Calculations with LDA in Quantum ESPRESSO 7.5 determine the share of As replaced by P at which GaAs (zinc blende) has a band gap of 0.77 eV, to within 0.05 eV. The available settings are limited to 0, 25, 50, 75 and 100 %.

The search begins at 100 %, with a result of 1.38 eV. Run one sat at the edge of the available settings and came out too high. With one side left to search, 75 % is next. Result: 1.09 eV. By a linear estimate the target lies at about 47 %. The next run is at the nearest available setting, 50 %: 1.05 eV. The step was in the right direction but too small. At 25 %, further along, the result is 0.79 eV. This is within tolerance. The search ends.